Among 11 crystals that contain magnesium, I'm looking for one whose effective electron mass comes to 0.274 mₑ, within 0.010 mₑ. Method: PBEsol in VASP 6.6.1, one candidate per run. From earlier calculations, the minimum direct gap of each candidate is already known:

```
candidate    structure  minimum direct gap (eV)
Mg4ZnCdAs4          Pm                    0.501
Mg2Zn2CdS5         R3m                    1.706
Mg3CdO4          P-4m2                    1.701
MgBeCd2Se4        Pmm2                    1.385
MgZn2CdSe4        P3m1                    0.948
Mg2AsN3         Cmc2_1                    2.732
Mg5Zn3Se4S4         Cm                    1.808
RbMgSb          P4/nmm                    1.124
MgZn3O4         Pmc2_1                    1.206
MgTa2O6        P-42_1m                    3.345
Mg2SiO4         spinel                    4.934
```

Past results on crystals that contain magnesium point one way. A larger minimum direct gap usually comes with a larger effective electron mass, and that helps decide what to try.

The first run is for Mg5Zn3Se4S4: 0.187 mₑ. Too low. Going to a larger minimum direct gap, I picked Mg2AsN3 (2.732 eV), which gives 0.271 mₑ. That is the one. Finished after two runs.